I look for a minimum direct gap of 2.029 eV, within 0.200 eV, among 12 crystals of space group P-4m2. The calculations are done with LAK in VASP, one crystal at a time. Before these calculations, the structures had been relaxed with another method, namely r2SCAN.

For every candidate the mean atomic mass is known in advance, as the following table shows.

| candidate | mean atomic mass (u) |
|---|---|
| ZrTiSe4 | 75.83 |
| CuInS2 | 60.62 |
| ZrSi3O8 | 25.29 |
| YAl2Ga3N6 | 36.34 |
| ZrTiO4 | 33.85 |
| Zn4Te3Se | 90.41 |
| Ga4SbP2N | 59.58 |
| Al4SbP2N | 38.21 |
| ZrTiS4 | 44.56 |
| ZrHfO4 | 55.62 |
| ScAl2Ga3N6 | 32.68 |
| ZrGeO4 | 37.98 |

Within crystals of space group P-4m2, earlier results point to a trend: the mean atomic mass and the minimum direct gap mostly move in opposite directions. I choose the next candidate with this in mind. My first choice is ZrHfO4, with a result of 5.068 eV. The result is too high. The next candidate should have a higher mean atomic mass, so I take Zn4Te3Se, with 90.41 u, and obtain 1.903 eV. That is within the tolerance, so this is the crystal I was looking for.